Here we ask which of 15 crystals that contain zinc comes within 7.00 GPa of an elastic constant C11 of 157.32 GPa. Calculations with PET-OMat-S in UPET 0.3.1 are run for one candidate after another. Earlier calculations provide the mean nearest-neighbour distance of every candidate, as listed here.

```
candidate    structure  mean nearest-neighbour distance (Å)
ZnBePbSe3         P3m1                                 2.45
Zn2Al3Ni5       P4/mmm                                 2.49
Zn5Hg3Te8         P3m1                                 2.71
MnZnPI            P3m1                                 2.59
Zn2CrFe         P4/mmm                                 2.59
Zn2Ge2Te3Se     P4/mmm                                 2.78
ZnSiS3             R3c                                 2.30
ZnSiO3             R-3                                 1.83
MgZnTe2          P-4m2                                 2.72
ZnCuSeS           P3m1                                 2.33
Mn3ZnAl5Cu3       P4mm                                 2.59
Mg3ZnN           Pm-3m                                 2.32
Mg2ZnCdO4         P3m1                                 2.02
ZnAg         CsCl type                                 2.76
Zn2CdSe2S        I-4m2                                 2.47
```

When choosing among crystals that contain zinc, it helps that a larger mean nearest-neighbour distance has mostly gone with a lower elastic constant C11 in earlier results for such crystals. We let this guide the search.

1. The first candidate is Zn5Hg3Te8, and its elastic constant C11 comes out at 61.21 GPa.
2. The value lies below the target, so we turn to ZnBePbSe3, whose mean nearest-neighbour distance of 2.45 Å is smaller. It comes out at 66.40 GPa.
3. We are too low, which points to a crystal with a smaller mean nearest-neighbour distance. With 2.30 Å, ZnSiS3 fits, and it gives 148.48 GPa.
4. The result is below the target. We therefore move to a smaller mean nearest-neighbour distance and try Mg2ZnCdO4 (2.02 Å), which gives 158.40 GPa.

This crystal matches the target of 157.32 GPa, so the search ends after four runs.